### Finding the biaxial strain in the (0001) plane that gives Li2TaNbO6 (R-3) a chosen density

The target is a density of 6.03 g/cm³ for Li2TaNbO6 (R-3), within 0.01 g/cm³. The setting to vary is the biaxial strain in the (0001) plane. Each run uses PET-MAD-S 1.6 in UPET. The search is limited to the settings -1, 0, +1 and +2 %.

The first run is at -1 %. It gives 6.11 g/cm³. The value so far is too high. We know that stretching a crystal usually lowers its density. The next setting is therefore 0 %. It gives 6.03 g/cm³. This is within the tolerance. The search ends.